At which pressure does the volume per atom of HfCo2Si2 (I4/mmm) reach 12.824 Å³, within 0.020 Å³? Calculations with PBEsol in VASP 6.6.1 are used to answer this question. Calculations are available only at the following settings: 0, 2, 4 and 6 GPa.

A first calculation at 0 GPa yields 12.958 Å³. It is well established that pressure lowers the volume per atom. As the current result was too high, the setting 2 GPa was the sensible next choice, and it returned 12.835 Å³. The value is acceptably close to 12.824 Å³, and no further runs are required.